## Searching crystals of three elements for a target longitudinal speed of sound

To identify which of 10 crystals of three elements has a longitudinal speed of sound of 2.516 km/s within 0.100 km/s, we calculate the candidates one at a time with PBEsol in VASP 6.6.1. Earlier calculations report the mean nearest-neighbour distance of all candidates, and the table below summarises these values.

```
candidate         structure  mean nearest-neighbour distance (Å)
Cs2BrCl               P-3m1                               3.5154
Sc4AgRh3              Im-3m                               2.8003
ZnCdSe2               P-4m2                               2.5006
CaZn5O6                  R3                               1.9877
SiGe5N8                R-3m                               1.9065
BaSnO3     cubic perovskite                               2.2333
Cs4SeS4               P-43m                               2.8708
Hg4Se3S                P3m1                               2.6184
KClF2                  R-3m                               2.0820
Ge4Se3S              P4/mmm                               2.7201
```

Among crystals of three elements, a larger mean nearest-neighbour distance mostly goes with a lower longitudinal speed of sound in earlier results. We use this trend to choose the next candidate.

We start with SiGe5N8, whose longitudinal speed of sound comes out at 8.846 km/s. The value exceeds the target, and we choose Cs2BrCl, whose mean nearest-neighbour distance is larger at 3.5154 Å. It gives 2.459 km/s. The result identifies this crystal as the one sought.